In this example, the question is at which share of Fe replaced by Co the mean nearest-neighbour distance of Fe (bcc) reaches 2.4763 Å, within 0.0030 Å. To answer it, we run calculations with MACE-MPA-0 in MACE. For this question, the allowed settings are 0, 25, 50, 75 and 100 %. A run at any other setting is not possible.

The first calculation, at 25 %, gives 2.4821 Å. Since the result is too high and a single run cannot show the direction, we try 0 % next, which gives 2.4912 Å. From the last two runs, a linear estimate puts the target at roughly 41 %. We take 50 %, the nearest available setting, and obtain 2.4743 Å. This result is close enough to the target of 2.4763 Å, and the search stops here after three runs.